## Search over the biaxial strain in the (010) plane for a target mean nearest-neighbour distance of Cu5Pd (C2/m)

At which biaxial strain in the (010) plane does the mean nearest-neighbour distance of Cu5Pd (C2/m) come to 2.5860 Å, within 0.0020 Å? This is determined with PBE in GPAW. No settings other than -0.8, 0, +0.8 and +1.6 % were considered in the runs.

Starting at +0.8 %, a value of 2.5814 Å is obtained. The result is too low, and stretching a crystal usually moves its atoms apart. The next setting is therefore +1.6 %, for which 2.5928 Å is obtained. The search ends without a match. Between the adjacent settings +0.8 % and +1.6 % the target of 2.5860 Å is crossed, but both results are outside the tolerance. The nearest is +0.8 % with 2.5814 Å, and interpolation suggests about +1.12 %.